# Selection from crystals of three elements by maximum atomic spin moment

From 10 crystals of three elements, a crystal with a maximum atomic spin moment of 1.9 μB, within 0.2 μB, is to be found. Candidates are calculated singly with PBE+U in VASP.

Values of volume per atom already calculated for the candidates are collected in the following table.

| candidate | structure | volume per atom (Å³) |
|---|---|---|
| MnCu6O4 | P4_2/nmc | 12.6 |
| Sr2Mn7F18 | P-1 | 14.4 |
| Ta2Ni4O9 | P-3c1 | 10.9 |
| Zn4CoO5 | P3m1 | 12.4 |
| Li6V7O14 | P-1 | 9.8 |
| Na4GdSn6 | P6_3/mmc | 28.9 |
| GdTi4Cu8 | I4/mmm | 15.0 |
| GdNi2Ge | P6_3/mmc | 15.8 |
| RbMnO2 | P1 | 18.1 |
| La2V2O7 | I4_1/a | 12.9 |

In choosing among the candidates, use is made of the observation that, for crystals of three elements, a larger volume per atom mostly goes with a larger maximum atomic spin moment.

The first candidate is MnCu6O4, with a maximum atomic spin moment of 4.6 μB. This is too high, so a crystal with a smaller volume per atom is taken next: Li6V7O14, with 9.8 Å³. It gives 1.8 μB. The search among the crystals ends here, since this one fulfils the condition.